### A search of crystals of space group Immm that contain carbon for a given density of states near the Fermi level

We seek, among 9 crystals of space group Immm that contain carbon, a crystal whose density of states near the Fermi level is 0.354 states/eV per atom to within 0.009 states/eV per atom. Each candidate is calculated in turn using r2SCAN in the unnamed plane-wave code. The table lists the mean nearest-neighbour distance of every candidate, taken from earlier calculations.

<table>
<tr><th>candidate</th><th>mean nearest-neighbour distance (Å)</th></tr>
<tr><td>Hf3CN2</td><td>2.2698</td></tr>
<tr><td>ZrTi2C3</td><td>2.1948</td></tr>
<tr><td>Zr3CN2</td><td>2.3039</td></tr>
<tr><td>V3CN2</td><td>2.0254</td></tr>
<tr><td>Ti3CN2</td><td>2.1213</td></tr>
<tr><td>HfTi2C3</td><td>2.1908</td></tr>
<tr><td>Ta2NbC3</td><td>2.2262</td></tr>
<tr><td>Mg3RuC4</td><td>1.8098</td></tr>
<tr><td>TaNb2C3</td><td>2.2284</td></tr>
</table>

Among crystals of space group Immm that contain carbon, a larger mean nearest-neighbour distance mostly goes with a lower density of states near the Fermi level, according to earlier results. The search uses this rule.

A first calculation, for TaNb2C3, yields a density of states near the Fermi level of 0.319 states/eV per atom. This is too low, so a crystal with a smaller mean nearest-neighbour distance is tried next: ZrTi2C3, whose mean nearest-neighbour distance is 2.1948 Å. It gives 0.134 states/eV per atom. ZrTi2C3 does not follow the expected trend, and its result lies further from the target. Factors other than the mean nearest-neighbour distance play a part. We continue. We are below the target. We pick a crystal with a smaller mean nearest-neighbour distance. That is V3CN2, with 2.0254 Å, and it gives 0.706 states/eV per atom. From the last two results, a linear estimate gives a mean nearest-neighbour distance of roughly 2.1296 Å. Among the candidates left, Ti3CN2 is nearest with 2.1213 Å. The result is 0.350 states/eV per atom. This crystal is the one sought, and the search ends.